We want to find, among 12 crystals that contain silicon, one with a minimum direct gap of 4.61 eV give or take 0.20 eV. Each candidate is calculated in turn using VASP with r2SCAN+D3(BJ). The geometries going into these calculations come from a prior relaxation with PBE.

The table below lists the mean atomic mass of each candidate, which is already known.

| candidate | structure | mean atomic mass (u) |
|---|---|---|
| SiO2 | P3_121 | 20.0 |
| MgSiO3 | Pnma | 20.1 |
| Si2GeO6 | C2 | 25.0 |
| Zn3Si2GeN6 | P31m | 34.1 |
| Si3Ge3N8 | Imm2 | 29.6 |
| SiGeSn2O8 | P2/m | 38.8 |
| SiO2 | C2/c | 20.0 |
| SiO2 | P4_12_12 | 20.0 |
| Si2SnO6 | C2 | 30.1 |
| SiO2 | P3_221 | 20.0 |
| SiGe2SnO8 | P2/m | 35.0 |
| SiO2 | I4/mmm | 20.0 |

Among crystals that contain silicon, a higher mean atomic mass has mostly gone with a smaller minimum direct gap in earlier results, and the search uses this to choose candidates.

To begin, we calculate SiO2 (I4/mmm) and obtain 6.00 eV. Above target. Going to a higher mean atomic mass, we calculate Si2GeO6 (25.0 u) and get 5.24 eV. The last two results, joined by a straight line, point to a mean atomic mass near 29.1 u. Running Si3Ge3N8, whose mean atomic mass of 29.6 u is the nearest among those left, gives 2.57 eV. This is where the search stops. Judging by the results and the guiding rule, a matching crystal would have a mean atomic mass somewhere between 25.0 u and 29.6 u. Among the candidates not yet tried, none lies there. The closest result so far is 5.24 eV, for Si2GeO6.